Picking a crystal by its density: a look at crystals of space group C2/m

We are looking for a crystal with a density of 4.746 g/cm³, within 0.300 g/cm³, among 13 crystals of space group C2/m. The density of each candidate is calculated with PET-OMat-S in UPET 0.3.1, one by one.

Here is the known mean atomic mass for each candidate:

| candidate | mean atomic mass (u) |
|---|---|
| YGaInP3 | 61 |
| ScGaInN3 | 45 |
| Sn2TeS | 99 |
| ZrTiN2 | 42 |
| BaEuNi4P4 | 65 |
| Ti6CN5 | 31 |
| NbGaO4 | 38 |
| Zn2CdC3N6 | 30 |
| SiGe4PbN8 | 46 |
| Ta2VC3 | 75 |
| HfV3C4 | 47 |
| Sc4Al3N7 | 26 |
| W2Mo3 | 131 |

Previous results give us a rule of thumb for crystals of space group C2/m. When their mean atomic mass is higher, their density is mostly higher too, and this guides the choice.

First up is W2Mo3, and its density is 13.654 g/cm³.

That is too high, so the next pick has a lower mean atomic mass: NbGaO4, at 38 u. It gives 4.810 g/cm³.

That settles it: this crystal is the one we were after.